A target net spin moment per atom among crystals that contain copper

The aim of this search is to find which of 14 crystals that contain copper has a net spin moment per atom of 0.601 μB, within 0.040 μB. The net spin moment per atom is calculated with r2SCAN in the unnamed code for one candidate at a time. Before these calculations, the structures were relaxed with a different method, PBEsol.

The density of states near the Fermi level of each candidate, known from earlier calculations, is listed in the table below.

```
candidate	structure	DOS within 0.2 eV of the Fermi level (states/eV per atom)
Co2NiCu	Cm	0.909
Co2Ni3Cu2	Cm	0.894
CoCuAg	P3m1	0.590
CoCu2Ag	P-6m2	0.524
NiCu2Pt	F-43m	0.791
MgZnCuO3	P3m1	0.406
Co3Ni4Cu	P2/m	0.862
CoCu2	I4/mmm	0.659
GaCuO2	P3m1	0.331
Co2CuW	P3m1	0.856
Fe3CoCuPd	Amm2	0.600
Co2Ni2Cu	R-3m	0.899
Al2Co3Cu3	Fmmm	0.490
FeCuSe2	R-3m	0.538
```

Earlier results suggest a useful rule for crystals that contain copper: where the density of states near the Fermi level is higher, the net spin moment per atom is mostly larger as well. The search followed this rule in choosing candidates. As a starting point, Co2Ni2Cu is calculated, giving a net spin moment per atom of 1.011 μB. As this is above the target, the next candidate is CoCu2, whose density of states near the Fermi level of 0.659 states/eV per atom is lower. Its calculation yields 0.580 μB. This crystal is therefore the one that was sought, found after two runs.